**Finding a crystal with a given maximum atomic spin moment among crystals of space group Amm2**

The question here is which of 10 crystals of space group Amm2 has a maximum atomic spin moment of 1.84 μB, within 0.20 μB. The maximum atomic spin moment is calculated with PBE+U in VASP 6.6.1, one candidate at a time.

Earlier calculations provide the volume per atom for all candidates. They are collected here.

\begin{tabular}{lr}
\hline
candidate & volume per atom (Å³) \\
\hline
Gd2Ni8P & 14.0 \\
ZnNi7O8 & 11.1 \\
Na2Co2C3O9 & 13.5 \\
V7FeO12F4 & 11.1 \\
Fe6OF11 & 12.5 \\
Sr6Mn3SnO14 & 13.2 \\
KV6O15F & 11.8 \\
V3NiO6F2 & 10.9 \\
Ba4EuGa5Pb & 30.9 \\
Gd2Zr3Ge3 & 22.1 \\
\hline
\end{tabular}

For crystals of space group Amm2, earlier results suggest that a larger volume per atom usually comes with a larger maximum atomic spin moment, and the search follows this.

1. For the first candidate, Ba4EuGa5Pb, the maximum atomic spin moment comes out as 6.77 μB.
2. The value is too high, which points to a smaller volume per atom. The next choice, Gd2Ni8P at 14.0 Å³, yields 6.91 μB.
3. The result for Gd2Ni8P moved away from the target, against the rule of thumb, so the volume per atom is not all that counts. The search continues. Since the result exceeds the target, the next choice is V3NiO6F2, whose volume per atom of 10.9 Å³ is smaller. It yields 1.79 μB.

The search therefore ends with this crystal.